I want the pressure at which the density of ZrHf3O8 (Cmmm) reaches 10.35 g/cm³, within 0.03 g/cm³. I calculate it with PBEsol in VASP 6.6.1. I have no settings other than 0, 5, 10 and 15 GPa to work with.

The first run, at 0 GPa, gives 9.84 g/cm³. So far the result is too low. I know that pressure raises the density. That points to 10 GPa, and there I got 10.18 g/cm³.

The last two points, joined by a straight line, put the target near 15.0 GPa. Closest available: 15 GPa. It gives 10.34 g/cm³. That meets the target of 10.35 g/cm³, and I end the search.

The runs described above, in the order they were made:

```
pressure (GPa),density (g/cm³)
0,9.84
10,10.18
15,10.34
```